Finding the biaxial strain in the (0001) plane at which Li7TaO6 (R3) reached the volume per atom we wanted

What we set out to find was the biaxial strain in the (0001) plane that brought the volume per atom of Li7TaO6 (R3) to 9.762 Å³ within 0.009 Å³, using MACE-MPA-0 calculations in MACE. Only the settings 0, +0.5, +1 and +1.5 % are admissible for the calculations.

At 0 %, the starting point, the calculation gave 9.579 Å³.

Since stretching a crystal usually gives it more volume, and our value was too low, we went to +0.5 % next. It came out at 9.638 Å³.

Joining the last two results with a straight line pointed to about +1.55 % for the target. The run at +1.5 %, the nearest available setting, gave 9.758 Å³.

That landed within the tolerance, which ended the search.

To keep track, we put all of those runs into one table, in the order we ran them.

\begin{tabular}{lr}
\hline
strain (\%) & volume per atom (Å³) \\
\hline
0 & 9.579 \\
0.5 & 9.638 \\
1.5 & 9.758 \\
\hline
\end{tabular}